## A search among crystals of three elements for a specified band gap

Among 9 crystals of three elements, a crystal with a band gap of 1.986 eV, within 0.100 eV, is sought. The candidates are calculated individually with r2SCAN+rVV10 in VASP. The geometries were not optimised in these runs but taken from relaxations performed with r2SCAN.

The table below gives the known mean atomic mass for every candidate.

```
candidate,mean atomic mass (u)
LiAlO2 (I4_1/amd),16.48
Sc2InN3 (P-3m1),41.13
NbVC2 (P-6),41.97
TiAlRu (Amm2),58.64
HfSnO4 (P2_1/c),60.20
Hf5C4N (R-3m),95.45
Zn3CoF8 (C2/m),33.92
AlB4N5 (R3m),14.03
Cu6Sb3As (R-3m),82.15
```

The selection is guided by a trend seen in earlier results for crystals of three elements: those with a higher mean atomic mass tend to have a smaller band gap. Calculation begins with Sc2InN3, which gives 1.393 eV. Since the value falls short of the target, the next candidate has a lower mean atomic mass. This is Zn3CoF8 (33.92 u), which yields 1.947 eV. This crystal therefore meets the requirement, and the search concludes after two runs.